For Na3ClO (Pm-3m), we seek the biaxial strain in the (001) plane that brings the minimum direct gap to 2.089 eV, allowing a deviation of 0.004 eV. The values come from VASP calculations with optB86b-vdW. Calculations are available at 0, +0.5, +1 and +1.5 % and at no other settings.

The search opens with a run at 0 %, which gives 2.151 eV.

The first run was placed at one end of the range of settings, and its result came out too high. Only settings on one side are left to try, so the search moves to +1 %, which gives 2.091 eV.

The target of 2.089 eV is thereby met within the tolerance, after two runs in all.